### Search of crystals of space group I4mm for a given transverse speed of sound

The 13 crystals of space group I4mm are searched for a transverse speed of sound of 3.990 km/s, within 0.100 km/s, by calculating one candidate at a time with PET-OMat-S in UPET. Each candidate's mean atomic mass is known beforehand and listed below.

| candidate | mean atomic mass (u) |
|---|---|
| Zr2NbCN2 | 52.6 |
| Fe2CoPt2 | 112.2 |
| TiTaVC3 | 52.6 |
| AlCoRu | 62.3 |
| Ti2NbCN2 | 38.1 |
| HfTiVN3 | 53.2 |
| LaInRh2Bi | 133.7 |
| YSc2In2N5 | 47.8 |
| NiIrRu | 117.3 |
| InFeMo | 88.9 |
| WSiGe | 94.9 |
| Hf2NbCN2 | 81.7 |
| Zr3Hf2CN4 | 69.9 |

The choice is guided by earlier results for crystals of space group I4mm: where the mean atomic mass is higher, the transverse speed of sound is mostly lower.

1. The first candidate is YSc2In2N5, with a transverse speed of sound of 4.101 km/s.
2. This is too high, so a crystal with a higher mean atomic mass comes next: Zr2NbCN2, with 52.6 u. It gives 4.471 km/s.
3. With Zr2NbCN2, the result moves away from the target despite its mean atomic mass. The search proceeds. Since the value is too high, the search moves to a higher mean atomic mass: Zr3Hf2CN4 (69.9 u), giving 3.884 km/s.
4. A straight line through the last two points calls for a mean atomic mass of about 66.8 u. AlCoRu, whose mean atomic mass is 62.3 u, comes nearest and gives 3.371 km/s.
5. The result for AlCoRu goes the wrong way, showing that mean atomic mass is not all that counts. The search continues. To bring the value up, HfTiVN3 with a lower mean atomic mass (53.2 u) is calculated next: 3.966 km/s.

This crystal meets the target 3.990 km/s within the tolerance and ends the search after five runs.